The band gap of 8 crystals that contain sulfur is calculated one candidate after another with PBE0-1/3 in VASP 6.6.1, until one is within 0.10 eV of 4.40 eV. The geometries were taken from earlier relaxations with r2SCAN.

Each candidate is listed below with its known mean atomic mass.

```
candidate            mean atomic mass (u)
Ba3As2S8 (P-3m1)                    62.95
GaAgHg2Se3S (Cm)                   105.97
GaAgHg2S4 (I-42m)                   88.38
GaAgHg2SeS3 (Cm)                    94.24
Ta2S5 (C2/c)                        74.60
Ca2MgS3 (P-3m1)                     33.44
Ba3AsPS8 (P3m1)                     59.57
GaAgHg2Se2S2 (Fmm2)                100.10
```

The choice was guided by earlier results for crystals that contain sulfur, in which a higher mean atomic mass mostly comes with a smaller band gap. Starting with Ba3As2S8, the calculated band gap is 3.61 eV. The value is below the target, and Ba3AsPS8, with a lower mean atomic mass of 59.57 u, is tried next. It gives 3.76 eV. The value is under the target. Next is Ca2MgS3, whose mean atomic mass is lower, at 33.44 u. The result is 4.87 eV. Based on the results and the rule used to guide the search, the crystal sought should have a mean atomic mass between 33.44 u and 59.57 u. None of the remaining candidates falls within these limits, so the search was stopped. The nearest value came from Ca2MgS3 (4.87 eV).